At what share of As replaced by P does the lattice parameter c of LaPd2As2 (I4/mmm) reach 9.84 Å within 0.02 Å? Runs with LDA in Quantum ESPRESSO 7.5 settle this. Calculations are available only at 0, 25, 50, 75 and 100 %, so the answer must be chosen from these settings.

In the first run, at 50 %, the value obtained is 10.14 Å. The value is above the target. As a single point gives no direction, the next run is at 0 %, which yields 10.32 Å. The last step went the wrong way, so the next run is on the other side, at 75 %. It gives 9.92 Å. A linear estimate places the target at about 90 %. At 100 %, the nearest available setting, the result is 9.83 Å. This agrees with the target of 9.84 Å within the tolerance, so the search ends after four runs.